Search over share of In replaced by Ga for a target density of InSb (zinc blende)

The target is a density of 5.348 g/cm³ for InSb (zinc blende), with a tolerance of 0.005 g/cm³. The setting varied is share of In replaced by Ga, and each point is calculated with rev-vdW-DF2 in CP2K. Runs are restricted to 0, 25, 50, 75 and 100 %, with no intermediate settings possible.

We start at 75 % and obtain 5.301 g/cm³. The value is below the target. To see the direction of change, the next run is at 100 %, which gives 5.271 g/cm³. By a linear estimate, the target lies at about 36 %. The next run uses 25 %, the nearest available, and gives 5.351 g/cm³. With the result this close to 5.348 g/cm³, within the tolerance, no further runs are needed. The search took three runs.

All runs described above are listed below in the order they were made.

```
share replaced (%),density (g/cm³)
75,5.301
100,5.271
25,5.351
```